Finding the pressure at which Ca2ZrHfS6 (R3) reaches a target band gap

We look for the pressure that brings the band gap of Ca2ZrHfS6 (R3) to 1.53 eV (tolerance 0.01 eV), calculating with PBE in GPAW 26.7.0. Only a fixed set of settings can be run here: 0, 2, 4 and 8 GPa.

At 0 GPa, the result is 1.60 eV. Too high on the first run, at the edge of the range. Only one direction is left to search. With 2 GPa, the result is 1.57 eV. The linear estimate from the last two runs is about 4.7 GPa. The closest available setting is 4 GPa, and it gives 1.53 eV. This meets the target, and we stop.